Search over pressure for a target density of SnS2 (CdI2 type)

The aim was to find the pressure at which the density of SnS2 (CdI2 type) reached 4.7 g/cm³, within 0.1 g/cm³. Each run was a PBE+D3(BJ) calculation in VASP. No runs were possible at settings other than 0, 1.5, 3, 4.5 and 6 GPa.

The starting point was 0 GPa, where the value came out as 4.5 g/cm³.

The last value was too low. The next setting, 3 GPa, was taken from the side indicated by the fact that pressure raises the density, and the run gave 4.9 g/cm³.

From the last two runs, a linear estimate placed the target near 1.5 GPa. The closest setting that could be used was 1.5 GPa, where the value was 4.7 g/cm³.

That value was close enough to 4.7 g/cm³, and the search stopped there, having taken three runs.

Every run mentioned above appears in the table below, in the order it was made.

\begin{tabular}{lr}
\hline
pressure (GPa) & density (g/cm³) \\
\hline
0 & 4.5 \\
3 & 4.9 \\
1.5 & 4.7 \\
\hline
\end{tabular}